## Matching a set band gap among crystals of space group R3 that contain oxygen

Among 9 crystals of space group R3 that contain oxygen, the search looks for a band gap of 2.255 eV, within 0.080 eV. Each candidate is calculated in turn with PBE+D3(BJ) in SIESTA 5.4.2.

For each candidate, the volume per atom from earlier calculations is as follows.

| candidate | volume per atom (Å³) |
|---|---|
| ZnCdSiGeO6 | 10.413 |
| MgZnSiGeO6 | 9.583 |
| Mg2SiGeO6 | 9.502 |
| MgZnGe2O6 | 10.177 |
| Cd2SiGeO6 | 11.139 |
| Al2GaInO6 | 10.013 |
| Ga3InO6 | 10.777 |
| AlIn3O6 | 11.932 |
| GaIn3O6 | 12.312 |

Earlier results show a pattern for crystals of space group R3 that contain oxygen. Those with a larger volume per atom mostly have a smaller band gap, which guides the next pick.

The search starts with Cd2SiGeO6, which gives 1.897 eV.

Below the target. A smaller volume per atom is tried with Ga3InO6 (10.777 Å³), which gives 1.774 eV.

The rule of thumb fails for Ga3InO6, whose result moved off target. Since volume per atom is not all that counts, more candidates follow. To bring the value up, ZnCdSiGeO6 follows, whose volume per atom of 10.413 Å³ is smaller. Result: 2.305 eV.

This crystal is the one looked for, found after three runs.